We look for the biaxial strain in the (0001) plane at which Ta2Nb2WC5 (R-3m) has a volume per atom of 10.84 Å³, within 0.03 Å³. All runs use r2SCAN in VASP. At present, runs can be done only at -2, -1, 0, +1 and +2 %.

We start at 0 % and obtain 11.10 Å³. So far the result is too high, and stretching a crystal usually gives it more volume. The search therefore moves to -1 %, giving 10.97 Å³.

A straight line through the last two runs reaches the target at about -2.0 %. The nearest available setting, -2 %, gives 10.84 Å³. The target, 10.84 Å³, is met within tolerance. Search complete.

All runs described above, in the order made:

```json
[
  {"strain (%)": 0, "volume per atom (Å³)": 11.10},
  {"strain (%)": -1, "volume per atom (Å³)": 10.97},
  {"strain (%)": -2, "volume per atom (Å³)": 10.84}
]
```